# Screening of crystals of space group P6_3mc for a chosen bulk modulus

Target: a bulk modulus of 135.3 GPa, within 9.0 GPa. Candidates: 13 crystals of space group P6_3mc. Each is calculated in turn with PBEsol in the unnamed plane-wave code.

Known values of the volume per atom from earlier calculations are listed for all candidates.

| candidate | volume per atom (Å³) |
|---|---|
| ZnHgSe2 | 25.4 |
| SnC | 15.9 |
| Ga2InN3 | 12.7 |
| Zn3PbTe4 | 31.8 |
| ScGaAu | 17.8 |
| Ga2InAs3 | 24.5 |
| TiRuWC | 12.4 |
| NbAlWC | 13.7 |
| Zr2Mo2SiC3 | 12.6 |
| ScAuC | 14.4 |
| Ga2InP3 | 21.8 |
| ZrTiRe4 | 16.5 |
| MgAuSn | 21.9 |

For crystals of space group P6_3mc, earlier results link the volume per atom to the bulk modulus. A larger volume per atom mostly means a lower bulk modulus. Candidates are chosen accordingly.

The first candidate is MgAuSn. Its bulk modulus comes out as 65.9 GPa.

Too low. The next pick is ScGaAu, whose volume per atom is smaller, at 17.8 Å³. It gives 106.2 GPa.

A straight line through the last two results puts the target at a volume per atom of about 14.8 Å³. Among those left, ScAuC comes nearest, at 14.4 Å³. It gives 132.9 GPa.

This crystal is the one sought. The search ends after three runs.